Looking among 12 crystals of four elements for a formation energy of −0.496 eV/atom within 0.080 eV/atom. Formation energy is calculated for one candidate at a time, with PBEsol in VASP.

Each candidate already has a calculated mean nearest-neighbour distance, listed below.

| candidate | structure | mean nearest-neighbour distance (Å) |
|---|---|---|
| Bi2AsSeCl | I-4m2 | 2.978 |
| Hf4CrCN4 | R3m | 2.201 |
| MgAl2AgAu2 | P-3m1 | 2.688 |
| ScPb2BiO6 | P4/mmm | 2.197 |
| Cd3Pb3SeS5 | P3m1 | 2.645 |
| CsPH2O4 | P2_1/m | 1.470 |
| PdPt3Te3Se5 | R3 | 2.581 |
| GaAuNCl | R3m | 2.348 |
| Cd4Te2SeS | Cm | 2.654 |
| Li2Ta2CdO7 | I4/mmm | 2.025 |
| TaVCO | P-6m2 | 2.045 |
| TiTlCuN2 | P-4m2 | 2.170 |

The choice is guided by earlier results for crystals of four elements: where the mean nearest-neighbour distance is larger, the formation energy is mostly higher.

Start with Bi2AsSeCl. Its formation energy is 0.004 eV/atom. This is too high, so a crystal with a smaller mean nearest-neighbour distance is taken next: MgAl2AgAu2, whose mean nearest-neighbour distance is 2.688 Å. It gives −0.413 eV/atom. Linear estimate from the last two results: mean nearest-neighbour distance about 2.630 Å. Closest remaining is Cd3Pb3SeS5, at 2.645 Å, giving −0.448 eV/atom. −0.448 eV/atom for Cd3Pb3SeS5 meets the target of −0.496 eV/atom, after three runs.